Using PBE in CP2K 2026.2, we look for the biaxial strain in the (001) plane at which LiBr (rock salt) has a band gap of 4.80 eV, give or take 0.01 eV. The available settings are -1, 0, +1 and +2 %. Calculations at any other setting cannot be requested.

The first run, at −1 %, gives 4.83 eV. With the first result too high and the first setting already at the edge of the range, there is only one direction left to search. Running 0 % next gives 4.80 eV. That is close enough to 4.80 eV to fall within the tolerance, and the search stops after two runs.